Problem: at which biaxial strain in the (100) plane does the volume per atom of W3Mo2 (Fmmm) reach 14.944 Å³, within 0.030 Å³? Calculations with PBEsol in VASP answer this. Results can be obtained for -3.6, -2.4, -1.2 and 0 %, and for no other settings.

A first calculation at 0 % yields 15.584 Å³. The value so far is too high. Since stretching a crystal usually gives it more volume, the next setting is -2.4 %, which gives 15.132 Å³. The straight line through the last two points meets the target near -3.4 %. Next, then, is -3.6 %, with 14.929 Å³. That result is close enough to the target of 14.944 Å³, and the search stops after three runs.